Calculations with PBE in Quantum ESPRESSO were used to determine the biaxial strain in the (10-10) plane for which Ti7NbC4 (R3m) reaches a volume per atom of 13.60 Å³, within 0.04 Å³. The available runs are restricted to -2.4, -1.2, 0, +1.2 and +2.4 %, and intermediate settings were not computed.

Starting at −2.4 %, we obtain 13.12 Å³.

Given that stretching a crystal usually gives it more volume, a value that is too low points toward −1.2 %, and the run there gave 13.32 Å³.

The last two runs, joined by a straight line, suggest roughly +0.5 %, and the nearest setting we could use, 0 %, yields 13.51 Å³.

That step went the right way but not far enough, so we moved further to +2.4 %, which gives 13.93 Å³.

With the target between the values at 0 % and +2.4 %, we tried +1.2 %, between the two, which yields 13.71 Å³.

Since the target of 13.60 Å³ lies between the results for 0 % and +1.2 %, which are neighbours among the available settings, and neither is within the tolerance, the search finds no suitable setting. The best is 0 % with 13.51 Å³. A straight line through both results meets the target near +0.5 %.